Which of 10 crystals with the rock-salt structure has a volume per atom of 27.9 Å³, within 0.9 Å³? The volume per atom was calculated with PBEsol+D3 in VASP 6.6.1, one candidate at a time.

Below are the candidates with their mean atomic mass, a property known in advance.

```
candidate  mean atomic mass (u)
PbTe                     167.40
LaTe                     133.25
YSb                      105.33
CsI                      129.91
NiO                       37.35
PbSe                     143.09
BaS                       84.70
TlS                      118.22
NbC                       52.46
HfC                       95.25
```

For crystals with the rock-salt structure, previous calculations suggest a simple rule: where the mean atomic mass is higher, the volume per atom is mostly larger. The next candidate is picked accordingly. First in line is HfC. Its volume per atom is 12.0 Å³. Too low, so we looked for a higher mean atomic mass. The choice is PbSe, whose mean atomic mass is 143.09 u, and the result is 27.9 Å³. The search is finished: this is the crystal that was sought, found after two runs.